**Identification of a crystal with a given defect formation energy among carbon interstitials**

The aim was to identify, among 13 carbon interstitials, a crystal whose defect formation energy equals 1.239 eV to within 0.200 eV. Calculations at the PET-OMat-S level were run with UPET for one candidate at a time. From earlier calculations, the following values of maximum shift of a host atom are available for the candidates.

| candidate | crystal structure | defect | max. shift of a host atom (Å) |
|---|---|---|---|
| ZrTiSi4 | F222 | C interstitial, cell of 37 atoms | 0.3 |
| SiC | R3m | C interstitial, cell of 41 atoms | 0.7 |
| TaWMoN3 | R3 | C interstitial, cell of 25 atoms | 0.6 |
| RhB | NiAs type | C interstitial, cell of 33 atoms | 0.3 |
| Zr3Mo3Bi2 | R32 | C interstitial, cell of 33 atoms | 0.3 |
| Al | fcc | C interstitial, cell of 37 atoms | 0.1 |
| GeC | zinc blende | C interstitial, cell of 55 atoms | 0.6 |
| Al4CuPt | R-3m | C interstitial, cell of 25 atoms | 0.6 |
| Sc3AuRu2 | P4/mmm | C interstitial, cell of 25 atoms | 0.2 |
| Ge | R-3 | C interstitial, cell of 33 atoms | 0.8 |
| NbAlMoC | P-6m2 | C interstitial, cell of 33 atoms | 0.2 |
| Al6CoNi3Ru2 | Cmmm | C interstitial, cell of 37 atoms | 0.3 |
| BaRh2 | cubic Laves | C interstitial, cell of 25 atoms | 0.2 |

Earlier results for carbon interstitials show that those with a larger maximum shift of a host atom mostly have a higher defect formation energy. This is used to guide the choice of candidates.

The calculations began with the C interstitial in Al4CuPt, whose defect formation energy came out as 2.310 eV. Since the last result was too high, a candidate with a smaller maximum shift of a host atom was taken. For the C interstitial in RhB (0.3 Å), 3.970 eV was obtained. Against expectation, the value for the C interstitial in RhB lies further from the target. Evidently the maximum shift of a host atom does not determine the outcome alone. The search was continued. Since the last result was too high, a candidate with a smaller maximum shift of a host atom was taken. For the C interstitial in Al (0.1 Å), 1.121 eV was obtained. This crystal is therefore the one that was sought, and the search is ended.